The task: find the biaxial strain in the (001) plane that gives AlIn6P7 (I-4m2) a mean nearest-neighbour distance of 2.5141 Å, within 0.0020 Å. We calculate with LDA in VASP 6.6.1. The runs exist for 0, +1.5, +3 and +4.5 %, and for no other settings.

The search starts at 0 %, with a result of 2.4914 Å. Physics points the way here: stretching a crystal usually moves its atoms apart. With the value too low, we pick +1.5 %. The result is 2.5025 Å. Fit a straight line to the last two points. It predicts the target at about +3.1 %. At +3 %, the nearest setting, we obtain 2.5138 Å. The result is within the tolerance, so no further run is needed.